### Zn (hcp): share of Zn replaced by Ag required for a target lattice parameter c

The share of Zn replaced by Ag is sought at which Zn (hcp) has a lattice parameter c of 4.698 Å, within 0.010 Å, using calculations with PBEsol in VASP 6.6.1. Runs could be performed at 12.5, 62.5, 75 and 100 % and at no other settings.

The first run, at 62.5 %, gives 4.585 Å. The value is too low, but one run cannot show the direction. A second run at 100 % gives 4.695 Å. The result meets the target of 4.698 Å within the tolerance, so the search stops here.